This part searches for a value of the biaxial strain in the (001) plane that brings the volume per atom of ZnTe (zinc blende) to 27.548 Å³. Results within 0.020 Å³ count as a match. The method is bond-order, and the program is LAMMPS 22 Jul 2025. The calculations can only be done at 0, +0.75, +1.5 and +2.25 %.

A first run is made at 0 %. It gives 27.389 Å³.

So far the result is too low. Since stretching a crystal usually gives it more volume, the next setting should be +1.5 %. The run with +1.5 % gives 27.693 Å³.

I drew a straight line through the last two results. It meets the target at about +0.78 %. The nearest setting is +0.75 %, which gives 27.544 Å³.

This result is within the tolerance of the target. The search ends here.

All runs are collected in the following table. They appear in the order in which they were done.

\begin{tabular}{lr}
\hline
strain (\%) & volume per atom (Å³) \\
\hline
0 & 27.389 \\
1.5 & 27.693 \\
0.75 & 27.544 \\
\hline
\end{tabular}